**Finding a crystal with a given phonon-limited resistivity at 300 K among crystals of space group P-6m2**

r2SCAN calculations in the unnamed code, done one candidate at a time, are used to find which of 13 crystals of space group P-6m2 has a phonon-limited resistivity at 300 K within 2 μΩ cm of 28 μΩ cm.

The table below gives the Fermi velocity for each candidate, taken from earlier calculations.

| candidate | mean Fermi velocity (×10⁵ m/s) |
|---|---|
| BaAlGa | 3.34 |
| PtRu3 | 5.21 |
| HfAlC2 | 4.13 |
| TiGa2Ag | 3.90 |
| LaAlSi | 4.38 |
| Nb2SiC | 3.12 |
| HfTaN2 | 4.98 |
| RhRu3 | 5.68 |
| TiTaN2 | 3.82 |
| Ti2CN | 4.61 |
| SrCdSi | 4.34 |
| ZrTaN2 | 4.59 |
| ZrNbN2 | 4.26 |

For crystals of space group P-6m2, earlier results suggest that the phonon-limited resistivity at 300 K is mostly lower where the Fermi velocity is higher. We use this as a guide. The first candidate is TiGa2Ag, and its phonon-limited resistivity at 300 K comes out as 35 μΩ cm. The value is too high. HfAlC2, whose Fermi velocity is higher at 4.13 ×10⁵ m/s, comes next and gives 32 μΩ cm. From a straight line through the two most recent results, the target corresponds to a Fermi velocity of about 4.44 ×10⁵ m/s. The closest remaining crystal is LaAlSi (4.38 ×10⁵ m/s), with a result of 36 μΩ cm. This goes against the rule: LaAlSi is further from the target, not closer. The Fermi velocity evidently does not decide everything, and the search goes on. Because the last result is too high, the next choice is ZrTaN2, a crystal with a higher Fermi velocity (4.59 ×10⁵ m/s). It gives 28 μΩ cm. This matches the target of 28 μΩ cm within the tolerance, so this crystal is the one we were looking for, found after four runs.